Calculations with r2SCAN+D3(BJ) in the unnamed code, performed for one candidate at a time, were used to find which of 12 crystals that contain zirconium has a mean nearest-neighbour distance of 2.912 Å, within 0.020 Å. Already known for all candidates, the mean atomic mass is shown below.

| candidate | mean atomic mass (u) |
|---|---|
| Zr3SiS8 (P-3m1) | 46.5 |
| ZrSn3Se8 (P2/m) | 89.9 |
| ZrSi3S8 (P2/m) | 36.0 |
| ZrSnO4 (I4_1/a) | 45.7 |
| ZrS2 (CdI2 type) | 51.8 |
| ZrO2 (P4_2/nmc) | 41.1 |
| ZrSi3S8 (P-3m1) | 36.0 |
| Zr2Sn2SeS7 (P3m1) | 60.3 |
| ZrSi3S8 (C2/m) | 36.0 |
| ZrSnTe4 (P2/m) | 120.1 |
| Zr4Te5S3 (Cm) | 91.6 |
| ZrSiS4 (P2/m) | 41.3 |

In earlier results for crystals that contain zirconium, those with a higher mean atomic mass were mostly found to have a larger mean nearest-neighbour distance, and the candidates were selected accordingly. With Zr2Sn2SeS7 as the first candidate, the mean nearest-neighbour distance is 2.580 Å. The result falls short of the target. Moving to a higher mean atomic mass, we calculated Zr4Te5S3 (91.6 u) and obtained 2.693 Å. With the value below the target, we turned to ZrSnTe4, whose mean atomic mass is higher at 120.1 u, giving 2.913 Å. This crystal is therefore the one sought, and the search ended after three runs.